In this exercise we ask at which biaxial strain in the (001) plane the mean nearest-neighbour distance of CsBr2F (P4/mmm) reaches 2.5708 Å, within 0.0010 Å. We answer the question with r2SCAN calculations in GPAW 26.7.0. Only 0, +1, +2 and +3 % are available as settings for the runs, and any answer must be chosen from among them.

A first run at +3 % gives a value of 2.5848 Å. Our current result is too high, and we know that stretching a crystal usually moves its atoms apart. This tells us which side of the range to search, and the next run, with +1 %, gives 2.5707 Å. Since the value now falls within the tolerance, no further runs are needed, and the search finishes after two runs. For an exact value of 2.5708 Å, interpolation between the runs gives a setting of about +1.01 %.